Which of 11 crystals of space group R3 has a band gap of 0.75 eV, within 0.10 eV? The band gap is calculated for one candidate at a time. The calculations use HSE06 in VASP. The crystal structures were relaxed beforehand with PBE.

The table lists the mean atomic mass of each candidate. These values are already known.

```
candidate	mean atomic mass (u)
AlGa6Sb7	92.7
Ag6WSiO8	61.7
Al3Ga3WO12	35.0
Si3Ge3N8	29.6
Li2PbTeO6	44.5
TiCu2WO6	45.5
Cr2BiSbO6	53.1
Li2GeTeO6	31.0
La2YScO6	50.8
Li2SnTeO6	35.6
Mg4Ti2SiGeO12	24.3
```

For crystals of space group R3, earlier results link two properties. When the mean atomic mass is higher, the band gap is mostly smaller. The search follows this trend.

Mg4Ti2SiGeO12 is calculated first. The result is 4.93 eV. Too high. The next candidate needs a higher mean atomic mass. That is Ag6WSiO8, at 61.7 u. Its result is 2.04 eV. The result is above the target. A crystal with a higher mean atomic mass is needed. AlGa6Sb7 has a mean atomic mass of 92.7 u, and it gives 0.71 eV. AlGa6Sb7 gives 0.71 eV. This meets the target of 0.75 eV. The search took three runs.